# Adjustment of the electron affinity of MgO (rock salt) by thickness of a film with (001) faces

The aim is to determine the thickness of a film with (001) faces for which MgO (rock salt) attains an electron affinity of 1.745 eV, within a tolerance of 0.009 eV. The calculations are carried out in GPAW with LDA. Calculations are available only at the following settings: 6.2, 8.3, 10.4 and 12.5 Å.

At 6.2 Å, the initial calculation yields 1.895 eV.

At the extreme setting used first, the value was too high. This leaves only the settings on one side to be tried. The run at 8.3 Å gives 1.794 eV.

The direction of the last step was correct, but its size was too small. Continuing in the same direction, the run at 10.4 Å gives 1.739 eV.

With this result inside the tolerance, the search is complete after three runs.